Out of 13 crystals of space group I-4m2, which one has a volume per atom of 27.114 Å³, to within 0.700 Å³? I calculated the candidates one by one with LDA in ABINIT 10.8.3.

For each candidate, the known mean atomic mass is given in the following table.

```
candidate   mean atomic mass (u)
Al2GaAsP2                  43.43
Al3As2N                    40.80
Al3SbAs2                   58.76
In3P2N                     70.07
TaAlGe2O8                  40.10
Al2InSbP2                  58.75
Al2InP2N                   40.79
BaSrCu4O4                  54.31
In3SbAs2                  102.68
TaAlSiGeO8                 36.39
Al2BAsP2                   33.61
AlB2AsP2                   30.91
In3AsP2                    80.22
```

Earlier results show that, for crystals of space group I-4m2, those with a higher mean atomic mass mostly have a larger volume per atom. The choice of candidates follows this. Starting with TaAlGe2O8, the calculated volume per atom is 10.165 Å³. That falls short, so the next candidate is In3AsP2, with a higher mean atomic mass of 80.22 u. Its result is 25.523 Å³. Too low, so the next choice is In3SbAs2, whose mean atomic mass is higher at 102.68 u. The result is 29.302 Å³. To sum up the three runs: the results and the search rule point to a mean atomic mass somewhere between 80.22 u and 102.68 u for the crystal we want. Looking through the candidates not yet tried, none has a mean atomic mass in that interval. The best result so far remains 25.523 Å³, for In3AsP2.